For ZrZnN2 (P3m1), the share of Zr replaced by Ti is varied until the static permittivity reaches 54.16 within 5.00, with each run calculated by PBEsol in Quantum ESPRESSO. The choice is limited to 0, 33.3, 66.7 and 100 %, because runs were possible only at these settings.

The search begins at 100 %, and the result there is 144.10.

With the first run at the limit of the range and its value too high, only the settings on the far side were left to try. 33.3 % came next and gave 52.89.

The difference from the target is within the tolerance, and the search was complete after two runs.